The question is which of 13 crystals of space group P-43m reaches a minimum optical phonon frequency of 517.4 cm⁻¹, within 6.0 cm⁻¹. I compute the candidates one by one with PET-OMat-S in UPET. For each candidate, the volume per atom is available from earlier calculations:

```
candidate  volume per atom (Å³)
Sn7C                      30.87
TaCu3S4                   21.14
Si7Ge                     20.77
Si3Ge4Sn                  23.73
Be4Se3S                   16.61
AlIn3Sb4                  34.84
CuAg3Cl4                  25.38
Si3P4                     18.80
Na3CaYTe4                 38.89
Al4As3P                   22.84
Mg3Ag2Te4                 31.71
SiC7                       6.94
Zn4Se3S                   22.74
```

Earlier results for crystals of space group P-43m show that those with a larger volume per atom mostly have a lower minimum optical phonon frequency. I used this to choose among the candidates.

For Zn4Se3S, the first candidate, I get 72.6 cm⁻¹.

That is too low, so I take a crystal with a smaller volume per atom next: SiC7, with 6.94 Å³. It gives 519.9 cm⁻¹.

This crystal meets the target of 517.4 cm⁻¹, which ends the search.